Using RPBE in SIESTA 5.4.2, calculate the band gap of 12 crystals of three elements one by one until one comes to 1.79 eV within 0.10 eV. Before these runs the structures were relaxed with a different method, PBEsol. Before starting, the mean atomic mass of each crystal is available, as follows.

| candidate | mean atomic mass (u) |
|---|---|
| BaMnPb2 (I4/mmm) | 152 |
| Sr2TiO4 (I4/mmm) | 41 |
| Ta2Zn2O7 (Fd-3m) | 55 |
| VFeO3 (R32) | 31 |
| CoW2B2 (Immm) | 90 |
| TaNbO5 (Pm) | 51 |
| MgZn3S4 (P3m1) | 44 |
| KBrO4 (I4_1/a) | 30 |
| Al5GaP6 (P3m1) | 33 |
| CoIrSi4 (R-3m) | 61 |
| ScTaC2 (R-3m) | 62 |
| SrZrO3 (P6_3/mmc) | 45 |

For crystals of three elements, a higher mean atomic mass has mostly gone with a smaller band gap in earlier results. This guides the choice here.

Run 1: Sr2TiO4, with a band gap of 2.01 eV. Since the last result is too high, tried MgZn3S4 (a higher mean atomic mass, 44 u) and got 2.85 eV. MgZn3S4 breaks the rule of thumb, moving away from the target. So the mean atomic mass does not settle the matter by itself. Carrying on. Result above target. Next candidate ScTaC2, whose mean atomic mass of 62 u is higher. It gives 0.00 eV. Linear estimate from the last two results: target near a mean atomic mass of 51 u. Closest remaining candidate is TaNbO5 (51 u). Result: 1.72 eV. This crystal meets the target of 1.79 eV. Search ended after four runs.